Target: a minimum optical phonon frequency of 64.4 cm⁻¹ for GaAl3As4 (Amm2), within 0.4 cm⁻¹. Parameter: biaxial strain in the (100) plane. Method: PET-MAD-S 1.6 in UPET 0.3.1. Only the settings -2.4, -1.2, 0, +1.2 and +2.4 % can be run.

At +1.2 %, the calculated value is 68.3 cm⁻¹. The result exceeds the target. A second run at -1.2 %, needed to establish the direction, yields 64.2 cm⁻¹. This is within the tolerance, and the search ends.